Of 10 crystals that contain caesium, which reaches a transverse speed of sound of 1.701 km/s, within 0.020 km/s? Calculations with PET-MAD-S 1.6 in UPET answer this, one candidate at a time. Known mean atomic mass of the candidates:

\begin{tabular}{lr}
\hline
candidate & mean atomic mass (u) \\
\hline
CsGeI2F (P4/mmm) & 95.7 \\
CsPbBr3 (cubic perovskite) & 116.0 \\
Cs2PtCl6 (Fm-3m) & 74.8 \\
CsSr2AsI2 (P-6m2) & 106.1 \\
CsKICl (R3m) & 83.6 \\
CsNaGeBr6 (F-43m) & 78.7 \\
CsSrBrCl2 (P4mm) & 74.3 \\
CsRbH2 (R-3m) & 55.1 \\
CsSrF3 (cubic perovskite) & 55.5 \\
CsGeI2Cl (P4/mmm) & 99.0 \\
\hline
\end{tabular}

Within crystals that contain caesium, earlier results show mean atomic mass and transverse speed of sound mostly moving in opposite directions, a higher mean atomic mass with a lower transverse speed of sound. This guides the search.

CsSrF3 is calculated first and gives 2.267 km/s.

The value lies above the target, so CsGeI2F is chosen for its higher mean atomic mass, 95.7 u. It yields 1.743 km/s.

Drawing a straight line through the two most recent results points to a mean atomic mass of roughly 98.9 u. Among the candidates left, CsGeI2Cl lies closest, at 99.0 u, and its calculation returned 1.679 km/s.

The search ended without a match. From the results and the search rule, the wanted crystal should have a mean atomic mass between 95.7 u and 99.0 u, but no untried candidate falls in that range. The closest result was that of CsGeI2Cl, at 1.679 km/s.